Calculations with PBE in VASP are used to find the pressure at which Ni3PdSi3Ge (Pm) attains a change in volume per atom of -4.6 %, to within 0.3 %. Calculations are available only at the settings 4, 8, 12 and 16 GPa.

A first calculation at 12 GPa yields -6.5 %. As the value falls short of the target and the direction of change is not yet known, a further run at 16 GPa is made. It yields -8.2 %. The last two runs, joined by a straight line, point to roughly 7.5 GPa. At 8 GPa, the closest setting that can be used, the result is -4.6 %. This satisfies the tolerance, which concludes the search.